The question is which of 12 films that contain silicon has an ionisation energy of 4.85 eV, within 0.10 eV. The ionisation energy is calculated with r2SCAN in VASP 6.6.1, one candidate at a time.

The table below lists the mean nearest-neighbour distance of each candidate, as known from earlier calculations.

| candidate | crystal structure | film | mean nearest-neighbour distance (Å) |
|---|---|---|---|
| SiN2(001) | Pa-3 | 11.1 Å | 1.604 |
| SnSiO4(010) | Cmmm | 16.1 Å | 1.841 |
| CuSi2N3(110) | Cmc2_1 | 14.2 Å | 1.741 |
| CdSiSbN(11-20) | P3m1 | 7.8 Å | 2.020 |
| SiGe2C(11-20) | P3m1 | 7.1 Å | 2.046 |
| BaMgSi(100) | P4/nmm | 6.9 Å | 2.910 |
| Si2N2O(110) | Cmc2_1 | 18.9 Å | 1.655 |
| HfSiC2(11-20) | P3m1 | 10.1 Å | 1.908 |
| Si2GeN4(010) | P2_1/m | 7.4 Å | 1.701 |
| LiInSi2O6(001) | C2/c | 7.6 Å | 1.685 |
| Al2Si2O7(001) | C2/c | 13.2 Å | 1.636 |
| ZnSiO3(11-20) | R3m | 9.4 Å | 1.742 |

To pick the next candidate, it helps that earlier results for films that contain silicon show the ionisation energy mostly falling as the mean nearest-neighbour distance rises: a larger mean nearest-neighbour distance tends to mean a lower ionisation energy.

First up is CdSiSbN(11-20), which gives 5.00 eV. To bring the value down, SiGe2C(11-20) is next, as its mean nearest-neighbour distance is larger (2.046 Å). The result is 4.82 eV. It falls within the tolerance, so the crystal has been found.